We seek the biaxial strain in the (001) plane at which CuAg2Sn (Pm) has a volume per atom of 16.70 Å³, within 0.02 Å³. The calculations use PBEsol in the unnamed code. We can run the calculation at -1.2, 0, +1.2 and +2.4 %, and at no other setting.

The search begins at 0 %. This gives 16.80 Å³. The value so far is too high. We know that stretching a crystal usually gives it more volume. The next setting is therefore −1.2 %. It gives 16.70 Å³. This is close enough. The search is complete after two runs.